### Going through crystals of three elements for one with the wanted effective electron mass

Which of these 14 crystals of three elements has an effective electron mass of 0.592 mₑ, give or take 0.030 mₑ? We work through them one by one with LDA runs in Quantum ESPRESSO.

From earlier calculations we already know the band gap for every candidate. Here they are:

\begin{tabular}{lrr}
\hline
candidate & structure & band gap (eV) \\
\hline
SrCN2 & R-3m & 3.034 \\
SiSn3O8 & Immm & 1.673 \\
BaTiO3 & P4mm & 1.817 \\
YInN2 & P3m1 & 0.533 \\
ScInN2 & Pmmn & 1.686 \\
CsK3Cl4 & Im-3m & 4.893 \\
GaAlSb2 & P-4m2 & 0.408 \\
Sc2SeO2 & I4/mmm & 1.137 \\
Cd2HgF6 & Immm & 1.735 \\
CaCd2P2 & P-3m1 & 0.877 \\
Zn5TeS4 & I-4m2 & 1.023 \\
SiPbF6 & R-3 & 5.592 \\
Li2CN2 & I4/mmm & 3.436 \\
Ca2PBr & R-3m & 1.215 \\
\hline
\end{tabular}

Among crystals of three elements, a larger band gap mostly goes with a larger effective electron mass in earlier results. We use that to guide the choice. The first run is Ca2PBr, giving 0.408 mₑ. Too low, so we chose SiSn3O8, with a larger band gap of 1.673 eV. It gives 0.237 mₑ. The result for SiSn3O8 goes against the guide, so there is more at play than band gap. We keep going. To bring the value up, BaTiO3 is calculated next, with a larger band gap of 1.817 eV. It yields 0.561 mₑ. Below target. Next is SrCN2, with a larger band gap (3.034 eV). Result: 0.575 mₑ. That matches 0.592 mₑ within the tolerance, so this is our crystal.